### Search over pressure for a target minimum direct gap of Hf3TiO8 (P-4m2)

At which pressure does the minimum direct gap of Hf3TiO8 (P-4m2) reach 4.237 eV, within 0.007 eV? GLLB-SC calculations in GPAW 26.7.0 answer this. All crystal structures are those relaxed with PBE before the present runs. The entries for this crystal cover 0, 4, 8, 12 and 16 GPa and no other settings.

The first run, at 0 GPa, gives 4.201 eV. Because the first run, at the end of the range, gave too low a value, all remaining candidates lie on one side. The next is 4 GPa, with a result of 4.236 eV. The result meets the target of 4.237 eV within the tolerance. The search is complete.